# Density of ReAsF (P-6m2) as a function of pressure

The question addressed here is at which pressure the density of ReAsF (P-6m2) comes to 10.77 g/cm³, allowing a deviation of 0.01 g/cm³. Calculations with PBE+D3(BJ), run in GPAW, are used to answer it. The settings available for runs are 0, 0.5, 1 and 1.5 GPa, and each run uses exactly one of them.

At 0 GPa, the starting point, the calculation yields 10.57 g/cm³. The value so far was too low, and since pressure raises the density, the search moved to 0.5 GPa, which gave 10.64 g/cm³. From a straight line through the previous two points, the target should lie at about 1.43 GPa. The run at 1.5 GPa, the closest setting available, returns 10.77 g/cm³. With this the search was complete, since the result is within the tolerance.